For TiTa3Co8 (P-4m2), I searched for the biaxial strain in the (001) plane that gives a density of 12.24 g/cm³ within 0.03 g/cm³, using calculations with PBEsol in VASP 6.6.1. My calculations are limited to the settings -3, -2, -1 and 0 %.

My first run, at −3 %, gave 12.58 g/cm³.

The value so far was too high. Since stretching a crystal usually lowers its density, I moved to −1 %, which gave 12.32 g/cm³.

From a linear estimate based on the last two runs, the target should be at about −0.4 %. I ran the closest available setting, 0 %, and got 12.18 g/cm³.

My search ended without a suitable setting. The target of 12.24 g/cm³ falls between the results of −1 % and 0 %, and since these are neighbours, there is nothing in between to try. The closest result is 12.18 g/cm³, for 0 %. Interpolating linearly, I would expect the target at about −0.4 %.

Here are all the runs described above, in the order in which I carried them out.

| strain (%) | density (g/cm³) |
|---|---|
| −3 | 12.58 |
| −1 | 12.32 |
| 0 | 12.18 |